**Matching a target mean nearest-neighbour distance among crystals that contain oxygen**

Target: a mean nearest-neighbour distance of 2.1776 Å, within 0.0100 Å. Candidates: 14 crystals that contain oxygen. Method: CHGNet 0.3.0 in the chgnet package, one calculation per candidate. The mean atomic mass of each candidate is already known and is listed below.

| candidate | structure | mean atomic mass (u) |
|---|---|---|
| Ba3PbO | Pm-3m | 127 |
| La2AlBiO6 | P4/mmm | 61 |
| Li2HfWO6 | C2 | 47 |
| TaRuO4 | Cmmm | 58 |
| LaMnO3 | cubic perovskite | 48 |
| SrHfO3 | Imma | 63 |
| PbTiO3 | P4mm | 61 |
| CaSnO3 | R3m | 41 |
| MgCdCo4O8 | F-43m | 36 |
| BaSrMn2O6 | P-6m2 | 43 |
| Sr2TiTaO6 | P4/mmm | 50 |
| Hf2WMoO10 | Cm | 57 |
| NaBiO3 | R-3 | 56 |
| CrSO6 | P4/mmm | 23 |

For crystals that contain oxygen, earlier data suggest the mean atomic mass and the mean nearest-neighbour distance mostly rise together: a higher mean atomic mass usually means a larger mean nearest-neighbour distance. This steers the search.

1. For the first candidate, LaMnO3, the calculated mean nearest-neighbour distance is 2.1352 Å.
2. Since the value falls short, we turn to Sr2TiTaO6, with a higher mean atomic mass of 50 u. The result is 2.1529 Å.
3. The result is below the target. Moving to a higher mean atomic mass, we try Hf2WMoO10 (57 u), which gives 1.9257 Å.
4. Contrary to the rule of thumb, Hf2WMoO10 moved the result away from the target. Other factors besides mean atomic mass are at work, so the search continues. Since the value falls short, we turn to SrHfO3, with a higher mean atomic mass of 63 u. The result is 2.1783 Å.

That matches 2.1776 Å closely enough, so this crystal is the one.